Sought is the one among 15 crystals that contain copper whose maximum lasting d-shell moment equals 3.762 μB within 0.200 μB. Each candidate is calculated in turn with PBEsol+DMFT using w2dynamics. Geometries come from an earlier relaxation with PBEsol. DMFT describes the paramagnet at 600 K.

Listed below is the maximum instantaneous d-shell moment for each candidate, as found in earlier calculations.

| candidate | max. instantaneous moment of a d shell (μB) |
|---|---|
| CrCu5 (Cmmm) | 4.14 |
| MnInCu4 (P6_3mc) | 3.78 |
| NiCu (WC type) | 1.00 |
| YCuO3 (cubic perovskite) | 0.95 |
| Fe5Cu3 (R-3m) | 2.54 |
| TiCu (Pmma) | 1.70 |
| Co3NiCu4 (Pm) | 1.70 |
| BaCu3O4 (Cmmm) | 0.91 |
| NiCu (P-6m2) | 1.04 |
| CoCu (Amm2) | 1.66 |
| Y2CuO4 (I4/mmm) | 0.79 |
| MnCu2SnS4 (I-4) | 4.43 |
| Zn3CuO4 (Pm-3m) | 0.96 |
| Co5Cu3 (R-3m) | 1.65 |
| MnCu4Sn (R3m) | 3.81 |

Since earlier results for crystals that contain copper show a larger maximum lasting d-shell moment mostly where the maximum instantaneous d-shell moment is larger, the candidates are chosen with this in mind. The search begins with Y2CuO4, which gives 0.226 μB. The next candidate, MnInCu4, has a larger maximum instantaneous d-shell moment (3.78 μB), as the last result was too low. It gives 3.677 μB. After two runs, MnInCu4 gives 3.677 μB, which meets the target.